**Which of the crystals that contain magnesium has the band gap I want?**

Using LDA in FLEUR, I searched 17 crystals that contain magnesium for a band gap of 3.076 eV, within 0.100 eV, one calculation at a time. The geometries were relaxed beforehand, using PBEsol. I started from the known mean atomic mass of each candidate:

\begin{tabular}{lr}
\hline
candidate & mean atomic mass (u) \\
\hline
Mg10AlAs (Amm2) & 28.75 \\
MgZnO2 (Pmn2\_1) & 30.42 \\
Mg2ZnPd (P4/mmm) & 55.10 \\
MgCdF4 (P4/mmm) & 35.45 \\
MgCdO2 (P-4m2) & 42.18 \\
MgPbSe2 (R-3m) & 97.36 \\
Mg2TiGeO6 (R3) & 26.51 \\
SrMg2As2 (P-3m1) & 57.21 \\
MgZrAs2 (R-3m) & 66.34 \\
NaLaMg4Bi4 (P2/m) & 109.50 \\
Mg4TlAg3 (Im-3m) & 78.15 \\
MgPdBi (half-Heusler) & 113.23 \\
KNaMg2As2 (P4mm) & 43.42 \\
MgZn2S3 (P3m1) & 41.87 \\
MgCuAg (Imma) & 65.24 \\
MgCd3Te4 (P-43m) & 108.99 \\
MgTl (CsCl type) & 114.34 \\
\hline
\end{tabular}

For crystals that contain magnesium, earlier results show a clear tendency: a higher mean atomic mass mostly comes with a smaller band gap. I let this guide the choice.

The first candidate is Mg10AlAs, and its band gap comes out as 0.000 eV. Falling short of the target, I turned to a crystal with a lower mean atomic mass, Mg2TiGeO6 at 26.51 u. It gives 3.031 eV. That value is what I was looking for, so the search ends with this crystal.